Finding the biaxial strain in the (001) plane that gives AlAs (zinc blende) a chosen volume per atom

Which biaxial strain in the (001) plane gives AlAs (zinc blende) a volume per atom of 23.895 Å³, within 0.040 Å³? Runs with PBE in VASP 6.6.1 settle it. Calculations can be done at -1.5, -0.75, 0, +0.75 and +1.5 % and at no other setting.

At 0 % the result is 23.544 Å³. +0.75 % comes next, because stretching a crystal usually gives it more volume and the value so far is too low. It gives 23.728 Å³.

A straight line through the two latest runs points to about +1.43 %. The run at +1.5 %, closest to it, gives 23.907 Å³. That result is close enough to 23.895 Å³. The search stops after three runs.

Below are the runs in sequence, as described above.

```
strain (%)  volume per atom (Å³)
0                         23.544
0.75                      23.728
1.5                       23.907
```